### Screening of crystals of space group P-43m for a set band gap

This search looks among 16 crystals of space group P-43m for a band gap of 0.78 eV, within 0.10 eV, calculating one candidate at a time with HSE06 in the unnamed plane-wave code.

For every candidate, the mean atomic mass is known in advance:

```
candidate	mean atomic mass (u)
HgPb3Se4	142.3
ScB3N4	16.7
In4BiSb3	129.2
MgBe7C4	11.3
Mg3ZnTe4	81.1
ScGa3N4	38.8
ZrTi3Ni4Ge4	63.3
Hf4PdPt3Ge4	141.3
Sc3AlN4	27.2
Mg3CdSe4	62.7
AlIn3N4	53.4
GaIn3N4	58.8
Cu3AsSe4	72.7
VAg3Te4	110.6
Mg3HgTe4	98.0
Mg3CdTe4	87.0
```

In earlier results for crystals of space group P-43m, crystals with a higher mean atomic mass mostly show a smaller band gap, and the candidates are chosen accordingly. The search begins with GaIn3N4, which gives 0.97 eV. ZrTi3Ni4Ge4 follows, as its mean atomic mass of 63.3 u is higher and the last result was too high. The result is 0.84 eV. This is within the tolerance of the target, so this crystal is the one sought.